### Locating the pressure that gives GaN (wurtzite) a chosen band gap

Calculations with PBE, run in VASP 6.6.1, are used to find the pressure at which GaN (wurtzite) has a band gap of 1.71 eV to within 0.01 eV. Runs can be performed only at 0, 1.5, 3, 4.5 and 6 GPa.

The first run, at 4.5 GPa, gives 1.88 eV. This is too high, and one run does not show which way to move, so a second run is made at 6 GPa. It gives 1.94 eV.

The straight line through the two most recent runs meets the target at about 0.3 GPa. At 0 GPa, the nearest setting, the result is 1.72 eV. That meets the target of 1.71 eV within the tolerance, and the search stops after three runs.